# Control of volume per atom in AlInCu2Se4 (P-3m1) by strain along [11-20] under uniaxial stress

At what strain along [11-20] under uniaxial stress does the volume per atom of AlInCu2Se4 (P-3m1) reach 24.225 Å³, within 0.010 Å³? Calculations with PET-MAD-S 1.6 in UPET are used to answer this. Calculations are available only at 0, +0.75, +1.5 and +2.25 %.

A first calculation at 0 % gives 24.040 Å³. The value so far is too low. Since stretching a crystal usually gives it more volume, the next setting is +0.75 %, which gives 24.131 Å³. From a linear estimate through the last two points, the target lies at about +1.52 %. The run at the nearest available setting, +1.5 %, gives 24.222 Å³. This meets the target of 24.225 Å³ within the tolerance, and no further runs are needed.